Screening crystals that contain silver by Young's modulus

This search goes through 12 crystals that contain silver for a Young's modulus of 61.86 GPa, within 5.00 GPa. HSE06 calculations in the unnamed code treat one candidate at a time.

Known values of the volume per atom, from earlier calculations:

| candidate | structure | volume per atom (Å³) |
|---|---|---|
| AlGaAg2O4 | R-3m | 11.5 |
| NaCdAgSiS4 | I-4 | 23.3 |
| LiGa2AgSe4 | I-4 | 24.3 |
| CaMgGaAgSe4 | I-4 | 27.9 |
| Ga2CuAgTeSe3 | P1 | 25.0 |
| GaAgO2 | R-3m | 12.0 |
| ScAgS2 | P3m1 | 21.0 |
| CuAg | WC type | 15.1 |
| Zr2Ti2CuAg | P4mm | 18.3 |
| Ca2GaAgSe4 | I-42m | 30.3 |
| CuAg | Pmmn | 15.1 |
| Al4Ni3Ag | Cmmm | 12.8 |

In earlier results for crystals that contain silver, volume per atom and Young's modulus mostly move in opposite directions. A candidate with a larger volume per atom is therefore expected to have a lower Young's modulus.

For AlGaAg2O4, the first candidate, the Young's modulus comes out as 148.51 GPa. The result exceeds the target, so a crystal with a larger volume per atom follows. LiGa2AgSe4, with 24.3 Å³, gives 51.87 GPa. By a straight line through the two latest results, the target lies near a volume per atom of 23.0 Å³. NaCdAgSiS4, at 23.3 Å³, is nearest and gives 44.16 GPa. Contrary to the guide, NaCdAgSiS4 moves the result away from the target. Other factors besides the volume per atom matter here. The search continues. Since the value is too low, ScAgS2 is tried next for its smaller volume per atom of 21.0 Å³. It gives 63.39 GPa. A match. Search finished after four runs.